# Data on TaPtSe4 (C2/m): pressure and the resulting volume per atom

Runs with LDA in SIESTA 5.4.2 are used to find the pressure at which TaPtSe4 (C2/m) has a volume per atom of 21.39 Å³, to within 0.07 Å³. Calculations are available only at the following settings: 0, 1, 2, 3 and 4 GPa.

A first calculation at 3 GPa gives 20.34 Å³. The next run uses 2 GPa and gives 20.63 Å³. This choice follows from the value so far being too low, since pressure lowers the volume per atom. Drawing a straight line through the last two results gives about -0.6 GPa for the target. The run is made at 0 GPa, the nearest available setting, and yields 21.41 Å³. That is close enough to 21.39 Å³, and no further runs are made. In total three runs were needed.